This record covers a search among 13 crystals of space group P3m1 for a longitudinal speed of sound of 5.441 km/s within 0.100 km/s. The longitudinal speed of sound of each candidate was calculated individually, using PET-OMat-S in UPET 0.3.1. Known values of the mean atomic mass for the candidates are tabulated below.

| candidate | mean atomic mass (u) |
|---|---|
| Ni7Si2Ge2 | 55.66 |
| Mg2Zn2SeS3 | 44.32 |
| Al4GaIn7N12 | 47.89 |
| Ta2NbVSi2 | 93.65 |
| Al2InSb3 | 89.01 |
| AlGa3SbAs3 | 72.83 |
| SiGe2Pb3 | 132.49 |
| Ti3Cr3Al2C4 | 33.47 |
| V3Al2WC2 | 51.83 |
| Zn2CdHgO4 | 63.47 |
| AlCoCu2 | 53.25 |
| TiTaCo9W | 78.59 |
| Si3GeSnC3 | 38.95 |

The choice was guided by earlier results for crystals of space group P3m1, among which a higher mean atomic mass mostly went with a lower longitudinal speed of sound.

A first calculation for SiGe2Pb3 returned 3.275 km/s. To bring the value up, a lower mean atomic mass was needed. Ta2NbVSi2, at 93.65 u, was calculated and returned 4.747 km/s. A linear estimate from the last two results placed the target near a mean atomic mass of 75.34 u. The closest remaining candidate, AlGa3SbAs3 at 72.83 u, returned 4.487 km/s. Against expectation from the mean atomic mass, the result for AlGa3SbAs3 moved away from the target. The search was continued. Since the value fell short of the target, AlCoCu2 was chosen for its lower mean atomic mass of 53.25 u. The result was 5.392 km/s. This crystal fulfilled the target, 5.441 km/s, and the search ended after four runs.